To establish the share of Zn replaced by Li that gives Zn2SeS (P3m1) a maximum gap near the Fermi level of 1.603 eV (tolerance 0.020 eV), a series of PBE calculations was performed with Quantum ESPRESSO. Runs are available at 0, 5.56, 12.5 and 25 % and at no other settings.

The first run was performed at 0 % and gave 1.394 eV. An extreme setting was used for the first run, and its value fell short of the target. The remaining candidates therefore all lay to one side of it. Moving to 5.56 % gave 1.601 eV. The result is within the tolerance, and no further runs were needed. In total the search took two runs.